# Selection of crystals that contain magnesium by maximum zone-centre phonon frequency without LO shift

Starting from 14 crystals that contain magnesium, candidates were calculated one by one with PBE in VASP to find one with a maximum zone-centre phonon frequency without LO shift of 550.85 cm⁻¹, within 10.00 cm⁻¹. The table below lists the bulk modulus of the candidates, taken from earlier calculations.

```
candidate,bulk modulus (GPa)
MgZn2HgO4 (P3m1),108
Ba2MgWO6 (Fm-3m),122
Mg2AsI (R3m),16
Mg2AsCl (R3m),26
MgCdPCl (Pmm2),30
BaMgS2 (R-3m),53
Mg2HgTe2S (P3m1),38
Mg2PCl (R3m),27
Mg3HgS4 (P3m1),54
Mg2ZnCdO4 (Pm),110
Mg4CdS5 (R3m),55
K2Mg2BiSb (P4mm),21
Mg6TeSe5 (P3m1),43
MgZn3Se4 (Pmm2),54
```

The choice of the next candidate was guided by earlier results for crystals that contain magnesium: in these, a higher bulk modulus was mostly found together with a higher maximum zone-centre phonon frequency without LO shift.

The search started from BaMgS2, which gave 256.62 cm⁻¹. Since the value was too low, Ba2MgWO6 was calculated next, as its bulk modulus of 122 GPa was higher. The result was 780.12 cm⁻¹. To bring the value down, a lower bulk modulus was needed. Mg4CdS5, with a bulk modulus of 55 GPa, came next and gave 394.89 cm⁻¹. The result was below the target, and the next candidate was chosen with a higher bulk modulus. This was MgZn2HgO4 (108 GPa), which gave 557.41 cm⁻¹. The search ended here, since this crystal was the one being looked for.